We want to find the share of Cs replaced by Ag at which CsCl (rock salt) has a density of 4.21 g/cm³, to within 0.10 g/cm³. The calculations use PBEsol in GPAW 26.7.0. Keep in mind that the runs are limited to 0, 25, 50, 75 and 100 %.

At 25 %, the first result is 3.71 g/cm³. The value is too low, and one run alone does not show the direction, so we add a run at 50 %. Result: 4.15 g/cm³. This lands close enough to 4.21 g/cm³, and we stop.